At what thickness of a film with (100) faces does LiZnPS4 (I-4) reach a band gap of 3.73 eV, within 0.01 eV? Calculations with HSE06@PBE in GPAW can answer that, as follows. All structures used here come from an earlier relaxation with PBEsol. Of all the settings one might want, only 5.7, 8.6, 11.4 and 14.3 Å can actually be computed.

The first calculation is at 5.7 Å and yields 3.88 eV. The first run used a setting at one end of the range, and its value came out too high. That leaves only the settings on one side, so the next run uses 11.4 Å. It gives 3.78 eV. The direction was right, but the step was too short. At 14.3 Å the result is 3.73 eV. This result is close enough to 3.73 eV, and the search ends after three runs.